Screening of crystals of space group Cm that contain selenium for a target band gap

Among 13 crystals of space group Cm that contain selenium, the aim was to find one with a band gap of 0.44 eV within 0.04 eV. The band gap was calculated for one candidate at a time with LDA in SIESTA. Before the properties were calculated, each structure had been relaxed at the PBEsol level.

Known values of the mean atomic mass for all candidates were as follows.

```
candidate,mean atomic mass (u)
ZnCd3Se2S2,78.1
Ge8TeSe2S5,64.2
NaLiAs2Se4,62.0
Hg4TeSeS2,134.1
ZnCd2HgSe4,100.8
Zn2SeS,60.4
Ge4Te2SeS,82.1
Ge2SeS,64.1
SnPb3Te2Se2,144.2
Mn2CuBiSe4,87.3
MnCdTeSe,93.5
Ge3TeSeS,76.1
ZnCdSe2,83.9
```

Candidates were selected using the trend found earlier for crystals of space group Cm that contain selenium: a higher mean atomic mass mostly came with a smaller band gap.

A first calculation for ZnCdSe2 yielded a band gap of 0.81 eV.

The result was too high, so a crystal with a higher mean atomic mass was chosen next: ZnCd2HgSe4, with a mean atomic mass of 100.8 u. It gave 0.00 eV.

A linear estimate from the two most recent results put the target near a mean atomic mass of 91.6 u. The closest remaining candidate was MnCdTeSe, with 93.5 u, which yielded 0.44 eV.

With this result, the crystal that was looked for had been found.